Among 13 crystals of space group Cmcm, one with a maximum zone-centre phonon frequency without LO shift of 361.61 cm⁻¹ within 30.00 cm⁻¹ is the goal. We compute the maximum zone-centre phonon frequency without LO shift candidate by candidate with PET-MAD-S 1.6 in UPET.

The table below collects the volume per atom of every candidate, taken from earlier calculations.

| candidate | volume per atom (Å³) |
|---|---|
| Mg2InN | 16.88 |
| Ca2AuC | 20.87 |
| Ti3Ru | 15.70 |
| BiSbO4 | 13.66 |
| NaY2CuS4 | 21.69 |
| Li2AgSb | 20.70 |
| CsAu2Cl3 | 29.81 |
| BaSO4 | 16.87 |
| MoTeO6 | 13.58 |
| InCu2N | 16.66 |
| Y2TlCuS4 | 23.04 |
| CsAg2Cl3 | 31.02 |
| Zn2InN | 16.05 |

Earlier results indicate that, within crystals of space group Cmcm, the maximum zone-centre phonon frequency without LO shift is mostly lower where the volume per atom is larger. This trend guides the selection. For the first candidate, BiSbO4, the calculation gives 942.21 cm⁻¹. The value lies above the target, and Y2TlCuS4, with a larger volume per atom of 23.04 Å³, comes next. The calculation yields 328.39 cm⁻¹. The last two results, joined by a straight line, reach the target at a volume per atom of about 22.53 Å³. Next comes NaY2CuS4, the closest left at 21.69 Å³, which gives 334.01 cm⁻¹. This crystal is the one the search looks for, so the search ends.